Finding the thickness of a film with (110) faces that gives CdSiP2 (I-42d) a target ionisation energy

The question is which thickness of a film with (110) faces brings the ionisation energy of CdSiP2 (I-42d) to 5.52 eV within 0.01 eV. I calculate this with r2SCAN in the unnamed plane-wave code. The available settings are 6, 10, 14 and 18 Å, and I have no runs between them.

At 18 Å, the first result is 5.69 eV.

At the extreme setting used first, the computed value is too high. The remaining settings lie on a single side, and 10 Å is taken next. It gives 5.64 eV.

That moved in the right direction but fell short, so the next run is at 6 Å, further on, with 5.52 eV.

With this, the search is done. The result is within the tolerance, and it took three runs.